**Target density of VFeSb (half-Heusler): scan over pressure**

Calculations with PBEsol in VASP were run for VFeSb (half-Heusler) to find the pressure giving a density of 8.18 g/cm³, within 0.02 g/cm³. Runs were limited to 0, 2, 4, 6 and 8 GPa, and the answer was sought among these settings only.

At 6 GPa, the first calculation gave 8.36 g/cm³. The result was too high, and it is known that pressure raises the density. The search therefore moved to 2 GPa, which gave 8.19 g/cm³. This met the requirement, and no further runs were made.